## Finding a crystal with a given defect formation energy among point defects in crystals that contain scandium

Let us find, among 13 point defects in crystals that contain scandium, one whose defect formation energy is 2.344 eV within 0.300 eV. We calculate the candidates one by one with PBEsol in Quantum ESPRESSO. Here is the outward shift of the neighbours of each candidate, taken from earlier calculations.

| candidate | crystal structure | defect | mean outward shift of neighbours (Å) |
|---|---|---|---|
| Sc3InN4 | P4/mmm | Sc vacancy (site 2 of 2), cell of 31 atoms | 0.132 |
| Sc2AlInO6 | R3 | In-on-Sc antisite (site 1 of 2), cell of 40 atoms | 0.046 |
| YScN2 | Cm | Y-on-Sc antisite (site 1 of 3), cell of 36 atoms | 0.060 |
| YSc2GaN4 | Pmmm | Ga vacancy, cell of 31 atoms | 0.134 |
| YScIn2N4 | P4/mmm | N vacancy (next to 2 In and 4 Y), cell of 31 atoms | 0.003 |
| Y2Sc3N5 | C2/m | N vacancy (site 3 of 3), cell of 29 atoms | 0.105 |
| ScZnInO4 | R3m | Zn vacancy, cell of 27 atoms | 0.236 |
| ScAg | CsCl type | Sc vacancy, cell of 31 atoms | 0.090 |
| ScTaO4 | Pc | O vacancy (site 2 of 4), cell of 23 atoms | 0.005 |
| ScNbC2 | R-3m | Sc vacancy, +1% biaxial strain in the (0001) plane, cell of 27 atoms | 0.063 |
| MgSc | R-3m | Mg vacancy, cell of 31 atoms | -0.018 |
| ScInCu2O4 | P-3m1 | In vacancy, cell of 31 atoms | 0.177 |
| ScInO3 | R-3 | Sc vacancy, cell of 39 atoms | 0.215 |

To choose the next candidate, we use a trend from earlier results for point defects in crystals that contain scandium: where the outward shift of the neighbours is larger, the defect formation energy is mostly higher too.

1. Starting with the Sc vacancy in ScInO3, we get 13.736 eV.
2. Too high a result points to a smaller outward shift of the neighbours, and the Mg vacancy in MgSc, at -0.018 Å, is calculated next, yielding 1.703 eV.
3. A linear estimate from the last two results suggests an outward shift of the neighbours of roughly -0.006 Å. We take the N vacancy in YScIn2N4, whose outward shift of the neighbours of 0.003 Å is nearest, and get 2.263 eV.

This crystal meets the target, and we have found it after three runs.